Target: a band gap of 3.36 eV (within 0.08 eV) among 12 crystals of space group P3m1 that contain sulfur. Candidates are calculated one at a time with mBJ using VASP. Structures used here come from an earlier relaxation with PBEsol.

For every candidate the mean atomic mass is available beforehand:

```
candidate,mean atomic mass (u)
MgZnHgS3,64
Zn4Te2SeS,78
Cd4Te2SeS,102
Zn2BeSeS2,47
MgZnCdS3,50
MgZnSeS,50
Zn3SeS2,57
Cd6SeS5,76
CdPbSeS,108
MgZnPbS3,66
Cd3TeSeS,96
MgPbS2,74
```

The candidates are crystals of space group P3m1 that contain sulfur. Earlier results for crystals of space group P3m1 that contain sulfur indicate that a higher mean atomic mass mostly comes with a smaller band gap, and this guides which candidate is tried.

Starting with MgPbS2, the calculated band gap is 2.00 eV. The result falls short of the target. Next is MgZnCdS3, whose mean atomic mass is lower at 50 u, and it gives 2.20 eV. Below target, so a lower mean atomic mass is needed. Zn2BeSeS2, at 47 u, gives 3.35 eV. This matches the target of 3.36 eV within the tolerance, so the crystal is the one looked for.